Among 8 crystals that contain cadmium, the aim is to find one with a formation energy of −0.46 eV/atom, within 0.03 eV/atom, by calculating the formation energy with PBE in CP2K for one candidate after another. Values of the mean nearest-neighbour distance for all candidates are available from earlier calculations and appear below.

| candidate | structure | mean nearest-neighbour distance (Å) |
|---|---|---|
| Cd3HgSe2S2 | Pm | 2.6094 |
| Cd2As2O7 | C2/m | 1.8179 |
| CdIBr | P4/nmm | 3.1651 |
| ZnCdO2 | Cmmm | 2.0550 |
| NbCd | Pmma | 2.8355 |
| ZnCd2HgSe4 | P3m1 | 2.6171 |
| Cd2SeS | P-4m2 | 2.6084 |
| CdF2 | fluorite | 2.3816 |

Among crystals that contain cadmium, a larger mean nearest-neighbour distance has mostly gone with a higher formation energy in earlier results, and this guides the search.

For Cd2As2O7, the first candidate, the result is −1.11 eV/atom.

That is too low, so a crystal with a larger mean nearest-neighbour distance comes next: ZnCdO2, whose mean nearest-neighbour distance is 2.0550 Å. It gives −1.19 eV/atom.

Against expectation, ZnCdO2 led away from the target, so factors besides the mean nearest-neighbour distance matter. The search continues nonetheless. Next, because the value is too low, comes CdF2, whose mean nearest-neighbour distance of 2.3816 Å is larger. Its result is −2.19 eV/atom.

The result for CdF2 went the wrong way, which shows that the mean nearest-neighbour distance is not the only thing that counts. The search continues from here. With the result below the target, CdIBr is chosen for its larger mean nearest-neighbour distance of 3.1651 Å. It gives −0.48 eV/atom.

Since this is within the tolerance of the target value, this crystal is the one that was looked for, found after four runs.